Using rev-vdW-DF2 in VASP, we calculated the volume per atom of one candidate at a time, looking among 12 crystals that contain selenium for a value of 26.323 Å³ within 0.500 Å³.

The mean atomic mass of each candidate was already known and was listed in the table below.

| candidate | structure | mean atomic mass (u) |
|---|---|---|
| MoSnSeS3 | P3m1 | 65.0 |
| NbW3Se6S2 | P3m1 | 98.5 |
| TaWMo2Se8 | P3m1 | 99.0 |
| TaMo3Se4S4 | P3m1 | 76.1 |
| Sb4Te3Se3 | C2/m | 110.7 |
| Zn3SeC | R32 | 57.4 |
| Bi4Se3SCl4 | Pm | 103.9 |
| NbPt2Se6 | P-3m1 | 106.3 |
| Bi3Sb3Te3Se4S2 | P1 | 117.0 |
| Sr3Co2Se5Cl2 | I4/mmm | 70.5 |
| Ni2SeS | P4mm | 57.1 |
| Zr2Se3S | P3m1 | 75.2 |

Among crystals that contain selenium, earlier results showed that the volume per atom was mostly larger where the mean atomic mass was higher. The search followed this trend.

1. The search started with Zn3SeC. Its volume per atom was 16.809 Å³.
2. Since the value was below the target, the search moved to a higher mean atomic mass with Bi4Se3SCl4, at 103.9 u, which gave 27.611 Å³.
3. From the last two results, a linear estimate gave a mean atomic mass of about 98.4 u. Of those not yet calculated, NbW3Se6S2 was nearest at 98.5 u. It gave 20.165 Å³.
4. The last value fell short of the target, so TaWMo2Se8, with its higher mean atomic mass of 99.0 u, was calculated next, giving 20.904 Å³.

After four runs, the search was stopped. The results gathered and the guiding rule placed the mean atomic mass of the wanted crystal between 99.0 u and 103.9 u, but no remaining candidate had a value there. Of the crystals computed, Bi4Se3SCl4 came closest, with 27.611 Å³.